Adjustment of strain along [001] under uniaxial stress to a target volume per atom in Si3N4 (I-43d)

Calculations with SevenNet-0, carried out in SevenNet, are used to find the strain along [001] under uniaxial stress at which Si3N4 (I-43d) has a volume per atom of 9.70 Å³, to within 0.01 Å³. At settings other than -1, 0, +1 and +2 %, no runs could be done.

The first run, at 0 %, gives 9.73 Å³. The current result is too high, and stretching a crystal usually gives it more volume. This fixes the side on which the next setting is chosen. At -1 % the calculation gives 9.70 Å³. Since this value satisfies the tolerance, the search terminates after two runs.